Finding the biaxial strain in the (0001) plane that gives Zr4TeSe6S (P3m1) a chosen mean nearest-neighbour distance

Which biaxial strain in the (0001) plane gives Zr4TeSe6S (P3m1) a mean nearest-neighbour distance of 2.6723 Å? A deviation of up to 0.0007 Å is accepted. The mean nearest-neighbour distance is calculated with PBE+D3(BJ) in VASP. Calculations can be done for -1, -0.5, 0, +0.5 and +1 % and for no other setting.

Start at 0 %. This gives 2.6794 Å.

The result is too high, and stretching a crystal usually moves its atoms apart. So −0.5 % is the next setting. It yields 2.6761 Å.

A linear estimate from the last two points gives about −1.08 %. We run the closest available setting, −1 %, and get 2.6726 Å.

The target is 2.6723 Å, and this result lies within the tolerance. We stop here.